The task is to locate the pressure at which ReWO6 (P4/mmm) reaches a lattice parameter c of 7.465 Å, with a tolerance of 0.005 Å. Calculations were done with PBEsol in VASP. Only the following settings can be checked: 0, 4, 8 and 12 GPa.

A first calculation at 0 GPa returns 7.577 Å. So far the value is too high, and pressure usually shortens the lattice parameters. On that basis 8 GPa is next. Outcome: 7.502 Å. A straight line through the last two runs reaches the target at about 11.9 GPa. The nearest available setting is 12 GPa, which gives 7.468 Å. Since this is within tolerance, the search ends after three runs.